Question: at which share of Se replaced by Te does the mean nearest-neighbour distance of ZrSnSe2S2 (single layer) reach 2.722 Å, within 0.004 Å? We answer this with MACE-MPA-0 calculations in MACE 0.3.16. The list of possible settings is fixed: 0, 25, 50, 75 and 100 %. Runs at other settings are not possible.

Starting point: 25 %. This gives 2.646 Å. We are below the target. With one point the direction is unclear, so the next run is at 75 %. It yields 2.684 Å.

The last change helped but did not reach the target. We go further, to 100 %, and get 2.725 Å. That is within the tolerance of the target. The search ends here.